## Finding the pressure that gives NbMoSeS3 (P3m1) a chosen lattice parameter a

The aim here is to find the pressure at which the lattice parameter a of NbMoSeS3 (P3m1) reaches 3.2481 Å, to within 0.0010 Å. This was done with calculations using PBE+D3(BJ) in the unnamed code. The calculations were limited to the settings 0, 0.5, 1, 1.5 and 2 GPa. Any answer therefore refers to one of these values rather than to a point in between.

I started at 0 GPa, which gives 3.2534 Å.

It is known that pressure usually shortens the lattice parameters. As the result up to this point was too high, this pointed towards 0.5 GPa, which gave 3.2478 Å.

This lies close enough to the target of 3.2481 Å, and the search was therefore stopped after two runs.

If the runs are interpolated, a value of exactly 3.2481 Å would occur at roughly 0.473 GPa.